## Finding a wanted ionisation energy among single layers

This search asks which of 11 single layers has an ionisation energy of 8.28 eV to within 0.10 eV. Candidates are calculated one by one with r2SCAN+D3(BJ), using GPAW. Before these calculations, all structures had been relaxed with PBEsol.

Earlier calculations give the band gap for every candidate, as listed here.

| candidate | band gap (eV) |
|---|---|
| CaCl2 | 6.4 |
| AgCl | 2.3 |
| MgCdCl4 | 5.1 |
| Sb2Se3 | 0.8 |
| Mg3Br5Cl | 5.9 |
| PbO | 2.8 |
| SnO | 2.9 |
| MgBr2 | 5.8 |
| Mg3Br4Cl2 | 6.2 |
| MgCl2 | 7.1 |
| AgBr | 2.3 |

Earlier work on single layers shows that their ionisation energies mostly grow with their band gaps, so the band gap of a candidate is a fair guide to its ionisation energy.

Our first choice is Sb2Se3, with a result of 5.54 eV. We need a higher value, so we choose MgCdCl4 with its larger band gap of 5.1 eV. It gives 8.29 eV. So this is the crystal that matches the target of 8.28 eV, and the search ends.